This section finds, by HSE06@PBE calculations in GPAW 26.7.0, the biaxial strain in its plane at which the band gap of SnSe2 (single layer) comes within 0.01 eV of 1.40 eV. All structures had been relaxed with PBE before these calculations. Calculations are available only at -1.2, 0, +1.2 and +2.4 %.

The first run, at -1.2 %, gives 1.35 eV. The value from the first run, taken at the outermost setting, was too low. This left one side of the range open, and 0 % was tried next, with the result 1.40 eV. The deviation from the target 1.40 eV is within the tolerance, so the search stops here.